**Thickness of a film with (0001) faces as a control parameter for the work function of MoPb2 (P6_222)**

Calculations with PBE in CP2K are used to locate the thickness of a film with (0001) faces at which MoPb2 (P6_222) has a work function of 4.153 eV, within 0.001 eV. Before these calculations, all structures were relaxed with PBEsol. Calculations are available only at 7.6, 10.1, 12.6 and 15.1 Å.

Beginning at 15.1 Å, the calculation returns 4.100 eV. A value that is too low at the extreme setting of the range leaves only one direction open. The search continued with 12.6 Å and obtained 4.152 eV. The result is close enough to 4.153 eV to lie within the tolerance, so the search stops here.